We want the mean nearest-neighbour distance of BaTiO3 (cubic perovskite) at 2.166 Å, within 0.003 Å. Calculations with SevenNet-0 in SevenNet 0.13.0 tell us which share of Ba replaced by Sr achieves this. We restrict the search to 0, 33.3, 66.7 and 100 %, since these are the only settings at which a run is possible.

A first calculation at 100 % gives 2.135 Å. Our first choice is the setting at one end of the range, and the result is too low. Only one side is left to search. We continue with 66.7 %, which gives 2.145 Å.

The direction is right and the step too short, so we continue to 0 % and obtain 2.185 Å. The last two runs, joined by a straight line, put the target at about 32 %. We take 33.3 % as the nearest setting and find 2.165 Å. This result meets the target within the tolerance, and the search ends.